A target maximum zone-centre phonon frequency without LO shift among crystals of space group Imm2

Target: a maximum zone-centre phonon frequency without LO shift of 776.1 cm⁻¹, within 20.0 cm⁻¹. Candidates: 11 crystals of space group Imm2. Each is calculated in turn with r2SCAN in the unnamed code. From earlier calculations, the volume per atom is known for every candidate:

```
candidate	volume per atom (Å³)
Al2Ga3P5	20.383
Sr2Ca2As2O	25.148
YScAl2O6	9.806
Al3Sb2P	26.141
ZnCdHgTe3	32.981
GaIn2N3	14.073
Al2GaSb3	29.270
Al2Ga3Sb5	29.096
Al2Ga3N5	10.988
Hg3TeSeS	30.217
Al2Ga3As5	22.808
```

For crystals of space group Imm2, earlier results link a larger volume per atom to a lower maximum zone-centre phonon frequency without LO shift in most cases, which helps pick the next candidate. Al2Ga3P5 comes first. Its maximum zone-centre phonon frequency without LO shift is 450.9 cm⁻¹. Since the value is too low, YScAl2O6 is tried next for its smaller volume per atom of 9.806 Å³. It gives 777.1 cm⁻¹. This meets the target: YScAl2O6, with 777.1 cm⁻¹. Total: two runs.